The question is which biaxial strain in the (001) plane gives BaAsF (Cmcm) a mean nearest-neighbour distance of 2.5899 Å, within 0.0010 Å. It was answered by calculations with r2SCAN+SOC in the unnamed code. Calculations are available only at the following settings: -2, -1, 0, +1 and +2 %.

At 0 %, the starting point, the result is 2.5985 Å.

The value so far is too high. Since stretching a crystal usually moves its atoms apart, the next setting to try is −1 %, which gives 2.5903 Å.

That is close enough to the target of 2.5899 Å, and the search ends.